The task was to find which of 10 crystals of space group P4/mmm had a formation energy of -2.521 eV/atom, within 0.100 eV/atom. The formation energy was calculated with r2SCAN in GPAW for one candidate at a time.

The known mean atomic mass of each candidate is given below.

| candidate | mean atomic mass (u) |
|---|---|
| ZnRu2Ge | 85.04 |
| GeSnTe2 | 111.63 |
| HfNbRu2Mo4 | 107.17 |
| ScBi2S4I | 89.76 |
| La2AlBiO6 | 60.98 |
| CdSnS2 | 73.81 |
| ScSb2S4I | 67.95 |
| ScAs2S4I | 56.24 |
| Na2TiMoO6 | 28.58 |
| BaHfSO2 | 75.98 |

The choice of the next candidate followed earlier results for crystals of space group P4/mmm, in which a higher mean atomic mass was mostly accompanied by a higher formation energy.

1. The calculation for the first candidate, ZnRu2Ge, gave -0.125 eV/atom.
2. That was too high, so a crystal with a lower mean atomic mass came next: Na2TiMoO6, whose mean atomic mass was 28.58 u. It gave -2.440 eV/atom.

With this result close enough to -2.521 eV/atom, the search among the crystals was complete.